Adjusting the minimum direct gap of Si (diamond) by strain along [111] under uniaxial stress

At which strain along [111] under uniaxial stress does Si (diamond) have a minimum direct gap of 2.38 eV, within 0.02 eV? Calculations with r2SCAN in GPAW 26.7.0 provide the answer. Runs exist for -3, -2, -1 and 0 % and for no other settings, so the question has to be answered on this grid.

The first run, at 0 %, gives 2.75 eV. Since the first run, made at the end of the range, gave a value that was too high, every setting that could lower it lies on the same side. We take -2 % next and find 2.51 eV. The linear estimate from the last two runs is about -3.1 %. The nearest available setting is -3 %, and there the value is 2.39 eV. With this value inside the tolerance, the search is complete after three runs.